Here's the question. At what pressure does the density of Sc2TaVAl2As2 (Pm) reach 6.609 g/cm³, within 0.020 g/cm³? We answer it with MACE-MPA-0 calculations in MACE 0.3.16. We can't pick any setting we like. We can run at 0, 1.5, 3 and 6 GPa, and only there.

At 0 GPa, the result is 6.319 g/cm³. That's our starting point. Right now we are too low. Here is the physics: pressure raises the density. That points to 3 GPa. The result is 6.479 g/cm³. The straight line through the last two results reaches the target near 5.4 GPa. So next is 6 GPa, the closest we have. That gives 6.623 g/cm³. This one is within the tolerance. So we are finished. It took three runs.

The table below lists every run so far, in order.

```
pressure (GPa)	density (g/cm³)
0	6.319
3	6.479
6	6.623
```